### Finding the biaxial strain in the (100) plane at which Zn2CdS3 (Imm2) reaches a target band gap

We look for the biaxial strain in the (100) plane that brings the band gap of Zn2CdS3 (Imm2) to 1.49 eV (tolerance 0.01 eV), using PBE in VASP 6.6.1. Runs are possible only at -0.5, 0, +0.5 and +1 %.

The first try uses -0.5 % and yields 1.59 eV. The first run uses the setting at one end of the range and gives a value that is too high. Only settings on one side remain, so 0 % comes next. It gives 1.54 eV. A linear estimate places the target at about +0.50 %. Since +0.5 % is the nearest available setting, the next run uses it and gives 1.49 eV. With this result inside the tolerance, the search ends. It takes three runs in all.